This search concerns Ba2NaLiH6 (Fm-3m): which share of Ba replaced by Sr brings its volume per atom to 12.40 Å³, within 0.08 Å³? Each run is a calculation with SevenNet-l3i5 in SevenNet 0.13.0. The runs are restricted to the settings 0, 25, 50, 75 and 100 %. Intermediate values cannot be computed.

The first run, at 75 %, gives 12.80 Å³. This is too high. One run does not show which direction to take, so a second run is made at 50 %. It gives 13.25 Å³. Drawing a straight line through the last two results places the target at about 97 %. The run is made at 100 %, the nearest setting, and gives 12.38 Å³. This value meets the tolerance, and no further runs are needed.